We search 13 crystals that contain oxygen for a band gap of 1.8 eV, allowing 0.2 eV. One candidate at a time is calculated with optB86b-vdW in VASP 6.6.1. Before these calculations, all structures were relaxed with a different method, r2SCAN. Each candidate comes with its mean atomic mass, which is already known:

| candidate | structure | mean atomic mass (u) |
|---|---|---|
| Ge2N2O | Cmc2_1 | 38 |
| BaSrZr2O6 | P4/mmm | 50 |
| PbO2 | Pa-3 | 80 |
| Si3Sn9O16 | C222 | 50 |
| SiGe3O8 | P2/m | 31 |
| Nb3WO8 | Cmmm | 49 |
| CoPdO2 | R-3m | 49 |
| CaMoO4 | I4_1/a | 33 |
| Ir3WO8 | Immm | 74 |
| RbKNb2O6 | P4/mmm | 41 |
| HfNb3O8 | R-3m | 49 |
| KClO3 | P2_1/m | 25 |
| SiO2 | P6_222 | 20 |

Earlier results for crystals that contain oxygen show that those with a higher mean atomic mass mostly have a smaller band gap. This guides the choice of the next candidate.

We start with CoPdO2 and obtain 0.0 eV. The value falls short of the target. A crystal with a lower mean atomic mass is next, CaMoO4 with 33 u, and it gives 3.4 eV. The linear estimate from the last two results places the target near a mean atomic mass of 41 u. The closest candidate left is RbKNb2O6 (41 u), which yields 1.5 eV. From a straight line through the two latest results, the target lies at a mean atomic mass of roughly 40 u. We take Ge2N2O, with 38 u, and obtain 2.9 eV. The search ends without a match. From the results so far and the rule that guided the search, the wanted crystal should have a mean atomic mass between 38 u and 41 u. None of the untried candidates falls in that range. The closest result is that of RbKNb2O6, with 1.5 eV.